To find a crystal with an ionisation energy of 4.74 eV, within 0.05 eV, among 13 films that contain zinc, the candidates are calculated successively with PBE in CP2K 2026.2.

For each candidate, the band gap has been determined in earlier calculations. These values are collected below.

\begin{tabular}{lrrr}
\hline
candidate & crystal structure & film & band gap (eV) \\
\hline
ZnSiN2(11-20) & P3m1 & 6.2 Å & 1.405 \\
HgZnTe2(11-20) & P3m1 & 9.0 Å & 1.197 \\
Mg5ZnO6(10-10) & P31m & 9.9 Å & 2.751 \\
Sr2ZnWO6(010) & P2\_1/c & 8.4 Å & 2.417 \\
Li3Zn2SbO6(010) & C2/m & 13.7 Å & 2.270 \\
ZnTe(110) & – & 9 Å, Te at the surface & 1.747 \\
CaZn2CdO4(110) & – & 9 Å, Ca at the surface & 0.243 \\
ZnO(10-10) & wurtzite & 14.2 Å & 0.839 \\
MgZnO2(100) & Pmmn & 7.6 Å & 0.427 \\
Zn2Cd2HgS5(11-20) & R3m & 4.1 Å & 2.104 \\
ZnHgSe2(11-20) & R3m & 8.5 Å & 1.052 \\
Mg3Zn2Cd3O8(100) & – & 8 Å, Cd at the surface & 0.700 \\
ZnCdTeSe(11-20) & R3m & 4.3 Å & 2.168 \\
\hline
\end{tabular}

Previous results for films that contain zinc indicate that the ionisation energy is mostly higher where the band gap is larger. This relation informs the selection.

The first candidate is Zn2Cd2HgS5(11-20), for which the ionisation energy comes out as 5.92 eV.

Being too high, this value points to a crystal with a smaller band gap. MgZnO2(100), with 0.427 eV, is calculated next and gives 4.75 eV.

This identifies the crystal sought, and the search concludes after two runs.